We searched for the share of Ge replaced by Si that brought the formation energy of Ge3Sn (P3m1) to 0.0759 eV/atom, within 0.0050 eV/atom, using PBE calculations in ABINIT 10.8.3. Calculations were possible only at 0, 16.7, 66.7, 83.3 and 100 %, so the search was restricted to these settings.

A first run was made at 0 %. It gave 0.0531 eV/atom.

The first result, obtained at the end of the available range, was too low. Only one direction was left to search, and 66.7 % was tried next. It gave 0.1351 eV/atom.

A linear estimate from the last two runs put the target at about 19 %, so we ran at 16.7 %, the closest setting available. It gave 0.0739 eV/atom.

With this result inside the tolerance, the search was complete after three runs.